A search through crystals of space group Cm for a wanted value of band gap

Calculations with HSE06 in VASP, one candidate at a time, are used to find which of 12 crystals of space group Cm has a band gap of 0.446 eV, within 0.100 eV. These calculations start from structures that had already been relaxed with PBEsol.

The following table gives the known mean atomic mass of each candidate.

| candidate | mean atomic mass (u) |
|---|---|
| CsK3Se6 | 72 |
| CsK3S6 | 44 |
| Zn3Al3AsP2S3 | 43 |
| ScSbTe2S | 91 |
| MgHfAl4N6 | 33 |
| AlGaInAs3 | 73 |
| Al4GaInN6 | 31 |
| Zn4Te2SeS | 78 |
| Hg4Te2SeS | 146 |
| Si5Ge2 | 41 |
| Zn5Cd3S8 | 58 |
| Cd4Te2SeS | 102 |

We can be guided by a trend seen before in crystals of space group Cm: those with a higher mean atomic mass mostly have a smaller band gap.

The first candidate is CsK3S6, and its band gap comes out as 2.497 eV. This is too high, so we turn to a crystal with a higher mean atomic mass: Cd4Te2SeS, with 102 u. It gives 1.381 eV. Too high. We therefore choose Hg4Te2SeS, whose mean atomic mass is higher (146 u), and find 0.000 eV. After three runs, the search ends without finding the crystal. The rule we followed and the values already computed point to a mean atomic mass somewhere between 102 u and 146 u. None of the remaining candidates lies in that window. Of all the results, that of Hg4Te2SeS came closest, at 0.000 eV.